We want to find the strain along [001] under uniaxial stress at which TiCo2 (cubic Laves) has a transverse strain of −0.92 %, give or take 0.10 %. To find it, we run PBE in CP2K. We can only run the calculation at a fixed set of settings, namely -3, -1.5, +1.5 and +3 %.

At +1.5 %, the first calculation comes out at −0.46 %. The current value is too high. It is known that a crystal that is stretched in one direction usually shrinks across it. Following that, the next setting is +3 %, with a result of −0.90 %. Since this is within the tolerance of the target value, there is no need for another run.